# Matching a desired formation energy across crystals that contain silicon

We seek, among 16 crystals that contain silicon, a crystal whose formation energy equals 0.5333 eV/atom to within 0.1000 eV/atom, calculating the formation energy of each candidate in turn with VASP 6.6.1 using PBEsol. Previous calculations have established the volume per atom for each candidate, and the table that follows gathers these results.

```
candidate    structure  volume per atom (Å³)
Si2Ge3Pb2C        Pmm2                  22.7
ZrIr2MoSi2      Pmc2_1                  14.8
VSiGe             P4mm                  13.4
Nb2NiSi2          Immm                  14.0
CoIrRu2Si8         R3m                  14.3
Zr2HfSiO8        P-4m2                  10.5
ZrMoSi3Ge         Amm2                  15.1
Ti2ZnCuSi4       P-4m2                  13.6
Ni3Pd2RuSi3       Amm2                  12.2
CoPdMo2Si2        R-3m                  15.5
BaSrSi4          I-4m2                  23.4
Si7Sn3C2          P3m1                  20.9
Ti3SiGe4          P3m1                  23.7
Si2SnO6             C2                  14.1
Si5Ge            I-4m2                  20.4
Si10Ge5Pb           P1                  21.8
```

For crystals that contain silicon, earlier results show that the volume per atom and the formation energy mostly rise together, with a larger volume per atom usually coinciding with a higher formation energy, and the search made use of this. The first calculation, for CoPdMo2Si2, returns 0.2642 eV/atom. The value lies below the target, which points to a candidate whose volume per atom is larger. For Si5Ge, with 20.4 Å³, the result is 0.0058 eV/atom. The value for Si5Ge departs from the target rather than approaching it, a reminder that the volume per atom is not the only factor involved. Because the last value is too low, Si2Ge3Pb2C is chosen next for its larger volume per atom of 22.7 Å³, yielding 0.3661 eV/atom. Since the target is undershot, the next candidate is BaSrSi4, whose volume per atom is larger at 23.4 Å³, and it returns -0.4020 eV/atom. The result for BaSrSi4 has moved away from the target, contrary to the rule of thumb, so the volume per atom is evidently not all that matters. Since the target is undershot, the next candidate is Ti3SiGe4, whose volume per atom is larger at 23.7 Å³, and it returns 0.4699 eV/atom. This value matches the target of 0.5333 eV/atom within the tolerance, so this crystal is the one sought.